## The strain along [100] under uniaxial stress that gives NiO (P4_2/mmc) a chosen density

The task is to find the strain along [100] under uniaxial stress that brings the density of NiO (P4_2/mmc) to 6.495 g/cm³, within 0.007 g/cm³. Each run uses PBEsol in VASP. Runs are possible at -2, -1, 0, +1 and +2 % only.

Starting at 0 %, the calculation gives 6.462 g/cm³. The value so far is too low. Since stretching a crystal usually lowers its density, the search moves to −2 %, which gives 6.530 g/cm³. A straight line through the last two runs reaches the target at about −1.0 %. The nearest available setting is −1 %, and it gives 6.496 g/cm³. The value falls within the tolerance of the target, which ends the search.

The table below lists every run described above, in the order of execution.

```
strain (%),density (g/cm³)
0,6.462
-2,6.530
-1,6.496
```